To find the share of Cd replaced by Ag that gives SrCd2AsP (P4mm) a lattice parameter c of 7.081 Å (within 0.004 Å), I ran the unnamed code with PBEsol at several settings. Keep in mind that the settings are limited to 0, 8.33, 12.5 and 25 %.

At 12.5 %, the result was 7.115 Å.

That was above the target, and one run can't show the direction. A second run at 0 % gave 7.082 Å.

This lies within the tolerance of the target. The search took two runs.